Adjusting the shear strain between [1-100] and [11-20] to reach a set mean nearest-neighbour distance in ZnS (P6_3mc)

The aim was to find the shear strain between [1-100] and [11-20] for which ZnS (P6_3mc) has a mean nearest-neighbour distance of 2.319 Å, to a tolerance of 0.001 Å. Calculations were carried out with vdW-DF3-opt1 in Quantum ESPRESSO. Runs are available at 0, +2.25, +4.5 and +6.75 % and at no other settings.

The search started at 0 %, where the value obtained was 2.322 Å. An extreme setting was used for the first run, and its value exceeded the target. The remaining candidates therefore all lay to one side of it. Moving to +4.5 % gave 2.317 Å. From a linear estimate through the last two runs, the target should be reached at roughly +2.7 %. At +2.25 %, the closest accessible setting, the value was 2.320 Å. The result is within the tolerance, and no further runs were needed. In total the search took three runs.